Here the search runs over 16 crystals of three elements: the aim is a formation energy of −1.856 eV/atom, within 0.080 eV/atom, and each candidate is calculated on its own with LDA in VASP.

The table that follows sets out the mean nearest-neighbour distance for each candidate, taken from earlier calculations.

| candidate | mean nearest-neighbour distance (Å) |
|---|---|
| Bi2SbSe3 (P-3m1) | 2.98 |
| Ga3CoAu (P3m1) | 2.44 |
| Sc4InN5 (R-3m) | 2.23 |
| NaZn2Al2 (I4/mmm) | 2.67 |
| GaIn3P4 (I-43m) | 2.51 |
| Zr3Si3N8 (P-6) | 1.82 |
| Li3ICl2 (I4/mmm) | 2.46 |
| In2SiS (R3m) | 2.55 |
| Al2PdSn2 (P-3m1) | 2.69 |
| CdHg3Te4 (Pm-3m) | 2.98 |
| MgZn5Se6 (P3m1) | 2.43 |
| Pb2HN (R-3m) | 2.52 |
| InCoNi (P3m1) | 2.49 |
| Hf3Ta2Ga3 (P6_3/mcm) | 2.69 |
| Si3SnO8 (C2) | 1.65 |
| YAlN2 (I4_1/amd) | 2.03 |

Among crystals of three elements, a larger mean nearest-neighbour distance has usually gone hand in hand with a higher formation energy. That pattern steers the search. The search opens with Hf3Ta2Ga3, and the result is −0.478 eV/atom. That is too high, so the next candidate should have a smaller mean nearest-neighbour distance: Sc4InN5, with 2.23 Å. It gives −1.841 eV/atom. That settles it: this is the crystal that meets the target of −1.856 eV/atom.